We search 10 films that contain sulfur for one with an electron affinity of 4.05 eV. A deviation of up to 0.05 eV is accepted. Each candidate is calculated in turn with PBEsol in VASP 6.6.1. We already have the band gap of each candidate from earlier calculations. The values are as follows.

| candidate | crystal structure | film | band gap (eV) |
|---|---|---|---|
| MgZn3S4(11-20) | P3m1 | 3.8 Å | 3.217 |
| CaMgS2(11-20) | R-3m | 3.8 Å | 2.643 |
| CdBiS2Cl(001) | Pnma | 18.8 Å | 0.950 |
| Zn2Cd2Te3S(11-20) | – | 9 Å, S at the surface | 1.393 |
| ZrSnS4(110) | Imma | 10.3 Å | 1.102 |
| KBiS2(11-20) | R-3m | 6.1 Å | 0.819 |
| Sc2S3(010) | C2/m | 16.4 Å | 1.000 |
| HgS(110) | zinc blende | 4.2 Å | 1.212 |
| Zn3TeSeS(11-20) | P3m1 | 4.0 Å | 2.567 |
| Zn5Se2S3(11-20) | R3m | 5.8 Å | 2.449 |

Earlier results for films that contain sulfur help here. In them, band gap and electron affinity mostly move in opposite directions. The choice of candidate follows from this.

The first crystal tried is ZrSnS4(110). The result is 5.10 eV.

The value is too high. We therefore choose a crystal with a larger band gap. That crystal is Zn3TeSeS(11-20), with 2.567 eV. It gives 3.16 eV.

The result is too low. The search moves to a smaller band gap. The next candidate is HgS(110), at 1.212 eV. It yields 4.32 eV.

A straight line through the last two results puts the target at a band gap of about 1.527 eV. Among the remaining candidates, Zn2Cd2Te3S(11-20) comes nearest, at 1.393 eV. It gives 4.05 eV.

The value meets the target of 4.05 eV. The search ends with this crystal.